Screening crystals that contain nickel by mean nearest-neighbour distance

This search asks which of 8 crystals that contain nickel has a mean nearest-neighbour distance of 2.37 Å to within 0.02 Å. Candidates are calculated one by one with r2SCAN+D3(BJ), using VASP. The known mean atomic mass of each candidate is given in the following table.

\begin{tabular}{lr}
\hline
candidate & mean atomic mass (u) \\
\hline
NiSe2 (CdI2 type) & 72 \\
NiO2 (CdI2 type) & 30 \\
NiO2 (P6\_3mc) & 30 \\
Ga2NiS4 (P-3m1) & 47 \\
NiSe2 (P6\_3mc) & 72 \\
NiH12C12N2Cl4 (P-1) & 12 \\
NiS2 (CdI2 type) & 41 \\
Ni2PtSe6 (R-3) & 87 \\
\hline
\end{tabular}

Earlier results for crystals that contain nickel show that those with a higher mean atomic mass mostly have a larger mean nearest-neighbour distance. This guides the choice of candidates.

We start with NiH12C12N2Cl4, which gives 1.28 Å. The result is below the target. Next is Ni2PtSe6, with a higher mean atomic mass of 87 u, which gives 2.40 Å. We need a lower value, so we choose NiSe2 (P6_3mc) with its lower mean atomic mass of 72 u. It gives 2.37 Å. The search ends here, since this crystal is the one sought.